Which of 11 crystals that contain lithium has a band gap of 3.6 eV, within 0.1 eV? The band gap is calculated with PBEsol in Quantum ESPRESSO, one candidate at a time.

Earlier calculations give the formation energy for every candidate, as listed below.

| candidate | structure | formation energy (eV/atom) |
|---|---|---|
| Na6Li2HfO6 | P1 | -1.89 |
| K2Li8NbSbO10 | P1 | -2.06 |
| Li2GaRh | F-43m | -0.46 |
| Ba2Li2CS | P-6m2 | -0.41 |
| BaCaLi2H6 | Fm-3m | -0.53 |
| Li4Zr2SiGeO10 | P-4m2 | -2.65 |
| Na6LiAuS4 | C2/m | -0.98 |
| Li2TaNbO6 | Amm2 | -2.55 |
| LiScI2N2 | P2_1/c | -0.87 |
| Li2AlRhO4 | P-3m1 | -1.81 |
| LiGePO4 | I-4 | -1.94 |

Among crystals that contain lithium, a higher formation energy has mostly gone with a smaller band gap in earlier results. The search uses this to pick the next candidate.

1. LiScI2N2 comes first and gives a band gap of 0.0 eV.
2. This is too low, so a crystal with a lower formation energy is next: Li4Zr2SiGeO10, at -2.65 eV/atom. It gives 4.6 eV.
3. A linear estimate from the last two results gives a formation energy of about -2.26 eV/atom. Of the remaining candidates, K2Li8NbSbO10 (-2.06 eV/atom) is closest. It yields 3.6 eV.

The target is met by K2Li8NbSbO10, at 3.6 eV, after three runs.